Here's the question: at which strain along [0001] under uniaxial stress does the mean nearest-neighbour distance of TaWN2 (P3m1) reach 1.962 Å, to within 0.002 Å? We answer it with r2SCAN calculations in VASP 6.6.1. The runs available to us cover -2, -1, 0, +1 and +2 %, and nothing in between.

Our first run is at 0 %, and it returns 1.969 Å. We are too high at this point. The physics helps here: stretching a crystal usually moves its atoms apart. So we move to -1 %, and that gives 1.961 Å. Here the result is inside the tolerance, and the search is done after two runs. To get exactly 1.962 Å, interpolation between the runs suggests about -0.88 %.